# Screening crystals of three elements for a specified effective hole mass

Sought: one of 12 crystals of three elements with an effective hole mass of 0.336 mₑ, within 0.050 mₑ. Candidates are calculated one at a time with PBE in VASP.

For each candidate, the minimum direct gap from earlier calculations is:

| candidate | structure | minimum direct gap (eV) |
|---|---|---|
| Si14GeSn | P-42m | 0.331 |
| HfSi3O8 | C2/m | 3.418 |
| K6MgTe4 | P6_3mc | 1.961 |
| PbTiO3 | R3m | 2.509 |
| PtSn3S8 | R-3m | 1.095 |
| Al8SbP7 | Cm | 0.558 |
| AlIn3P4 | Amm2 | 0.931 |
| Ga2InP3 | R3 | 0.802 |
| LiCuCl2 | P4/mmm | 1.742 |
| BiClO | P4/nmm | 3.031 |
| Zn6CdO7 | Imm2 | 0.392 |
| ZnGeN2 | P2_1/c | 1.489 |

Among crystals of three elements, those with a larger minimum direct gap have mostly had a larger effective hole mass in earlier results, and the search uses this.

First candidate: Si14GeSn. Its effective hole mass comes out as 0.209 mₑ. The result lies below the target, so Al8SbP7 is tried next, as its minimum direct gap is larger (0.558 eV). It gives 0.329 mₑ. That is close enough to the target, and this crystal is the one looked for.